The question addressed is at which biaxial strain in the (001) plane the mean nearest-neighbour distance of Zn3HgTe2Se2 (Pmm2) reaches 2.5474 Å, within 0.0008 Å. This is answered by r2SCAN calculations in VASP. Only the settings -1, -0.5, 0, +0.5 and +1 % are available for the runs.

A first run was made at −0.5 %, giving 2.5500 Å. The value obtained so far is too high. Since stretching a crystal usually moves its atoms apart, the next run is made with −1 %, which gives 2.5460 Å. The search is concluded without a suitable setting being found. The target, 2.5474 Å, falls between the results for −1 % and −0.5 %, but both lie outside the tolerance. The best result is 2.5460 Å, obtained with −1 %, and the target would be reached at about −0.82 % by linear interpolation.